## Finding the biaxial strain in the (110) plane that gives SnF2 (P4_12_12) a chosen volume per atom

At what biaxial strain in the (110) plane does the volume per atom of SnF2 (P4_12_12) reach 20.1 Å³, to within 0.1 Å³? We answer this with calculations using PBE in GPAW 26.7.0. We can carry out runs at -1, 0, +1 and +2 % and at no other settings.

At 0 %, the starting point, the result is 19.7 Å³.

So far the value is too low. Physics gives a clear hint here: stretching a crystal usually gives it more volume. Following that hint, we move to +1 % and obtain 20.1 Å³.

The search is finished, since this value is close enough to 20.1 Å³. It took two runs.